## Finding the thickness of a hydrogen-capped film with (10-10) faces that gives SiGe3 (P6_3mc) a chosen band gap

This section finds the thickness of a hydrogen-capped film with (10-10) faces at which SiGe3 (P6_3mc) has a band gap of 1.42 eV, within 0.06 eV. The runs use HSE06@PBE in GPAW 26.7.0. Before these calculations, the structures were relaxed with LDA. The calculations cover only the settings 3.4, 6.8, 10.2 and 13.6 Å.

A first run is made at 13.6 Å. The result is 1.32 eV.

The opening run used the extreme setting at one end. Its result was too low. So the search moves inward to 6.8 Å. This gives 1.74 eV.

The runs at 6.8 Å and 13.6 Å lie on either side of the target. The next one is at 10.2 Å, between them. The result is 1.46 eV.

That is within the tolerance, so no further run is needed.